Finding a wanted ionisation energy among films with (010) faces

Among 15 films with (010) faces, I searched for one with an ionisation energy of 6.794 eV, within 0.100 eV. The calculations used WC in SIESTA 5.4.2, one candidate per run. Before these calculations, the structures were relaxed with PBE. Each candidate's band gap is known from earlier calculations, as follows:

| candidate | crystal structure | film | band gap (eV) |
|---|---|---|---|
| SiGe5(010) | Imm2 | 12.1 Å, H-capped | 0.686 |
| ZrGeO4(010) | P2_1/m | 7.4 Å | 3.193 |
| NaCuO2(010) | C2/m | 6.9 Å | 0.418 |
| CsPbI3(010) | Pnma | 9.8 Å | 2.775 |
| Ga3AlN4(010) | Cm | 8.0 Å | 1.857 |
| YSc3Al2In3N9(010) | – | 7 Å, Al at the surface | 0.753 |
| Ge2SnTe2S(010) | Cm | 8.4 Å | 0.803 |
| K2SiPbTe4(010) | C2/m | 4.2 Å | 1.748 |
| Mg2ZnCdO4(010) | Cm | 6.7 Å | 1.812 |
| SiGeO4(010) | Pc | 21.4 Å | 2.845 |
| YSc3Ga2In3N9(010) | – | 7 Å, Ga at the surface | 0.345 |
| BaAl2Si2(010) | Pnma | 4.3 Å | 0.446 |
| Bi4PClO4(010) | C2/m | 3.9 Å | 1.124 |
| ZrHfO4(010) | Cmmm | 10.4 Å | 2.758 |
| YScInN3(010) | – | 7 Å, Y at the surface | 1.140 |

Earlier results tell us something about films with (010) faces. When the band gap is larger, the ionisation energy is mostly higher too. I relied on that. The search began with YSc3Ga2In3N9(010). That gives 4.612 eV. This falls short. Ga3AlN4(010) has a larger band gap, 1.857 eV, so I tried it next. It gives 5.738 eV. Too low, so I picked ZrHfO4(010), whose band gap is larger at 2.758 eV. Its result is 6.812 eV. So this is the crystal that meets 6.794 eV.